# Screening crystals that contain silver for a target formation energy

We search 14 crystals that contain silver for a crystal with a formation energy of −0.626 eV/atom, accepting deviations up to 0.080 eV/atom. Each candidate is calculated separately with LDA in VASP. The following table lists the mean atomic mass of each candidate, which is already known.

```json
[
  {"candidate": "NiAg2Sn", "structure": "F-43m", "mean atomic mass (u)": 98},
  {"candidate": "NiCu3Ag2Sn2", "structure": "Pm", "mean atomic mass (u)": 88},
  {"candidate": "Ti3AgS3", "structure": "P6_3/mmc", "mean atomic mass (u)": 50},
  {"candidate": "ZnIn2AgPt4", "structure": "P4/mmm", "mean atomic mass (u)": 148},
  {"candidate": "CuAg5Sn2", "structure": "Pm", "mean atomic mass (u)": 105},
  {"candidate": "Cu3Ag2PdSn2", "structure": "Pm", "mean atomic mass (u)": 94},
  {"candidate": "AgTcO4", "structure": "I4_1/a", "mean atomic mass (u)": 45},
  {"candidate": "La2Ti3Ag2O10", "structure": "I4/mmm", "mean atomic mass (u)": 47},
  {"candidate": "TiAg", "structure": "P4/nmm", "mean atomic mass (u)": 78},
  {"candidate": "BaAgTeF", "structure": "P4/nmm", "mean atomic mass (u)": 98},
  {"candidate": "AgAu2Pt", "structure": "P-6m2", "mean atomic mass (u)": 174},
  {"candidate": "MgAg2", "structure": "cubic Laves", "mean atomic mass (u)": 80},
  {"candidate": "NaAgO", "structure": "P4/nmm", "mean atomic mass (u)": 49},
  {"candidate": "Ag2GeS3", "structure": "Cc", "mean atomic mass (u)": 64}
]
```

Among crystals that contain silver, a higher mean atomic mass has in earlier results mostly gone together with a higher formation energy. The search uses this to decide which candidate to try.

For Cu3Ag2PdSn2, with which the search opens, the result is −0.088 eV/atom. To bring the value down toward the target, a crystal with a lower mean atomic mass is chosen next: TiAg, at 78 u, which gives −0.089 eV/atom. This is too high, so the next candidate should have a lower mean atomic mass. We choose NaAgO, whose mean atomic mass is 49 u, and obtain −0.665 eV/atom. With this value inside the tolerance, the crystal sought has been found, and the search ends after three runs.